The density of crystals of space group I4/mmm: a screening study

This search looks among 15 crystals of space group I4/mmm for a density of 6.663 g/cm³ within 0.500 g/cm³. Candidates are taken one by one, and each is calculated with PBEsol in VASP 6.6.1.

Each candidate is listed with its mean atomic mass, which is known beforehand.

```
candidate    mean atomic mass (u)
Fe2Pt                      102.26
Ti2MoN3                     38.95
HgPb4Se5                   142.42
Mn4CdP4S                    48.81
BaMnBiP                    108.06
K2MgH4                      15.22
SiO2                        20.03
TiTaAl2                     70.70
CaGe4S5                     49.09
AlRe2                      133.13
CdHg2SnTeS3                107.01
MnNi2                       57.44
Sr4Ti3O10                   38.47
TiNbSi4                     42.19
Na3P                        24.99
```

For crystals of space group I4/mmm, earlier results suggest that the density is mostly higher where the mean atomic mass is higher. We use this as a guide.

Starting with AlRe2, we obtain 15.673 g/cm³. This is too high, so we move to a crystal with a lower mean atomic mass: Ti2MoN3, with 38.95 u. It gives 6.808 g/cm³. That is within the tolerance, so the search ends with this crystal.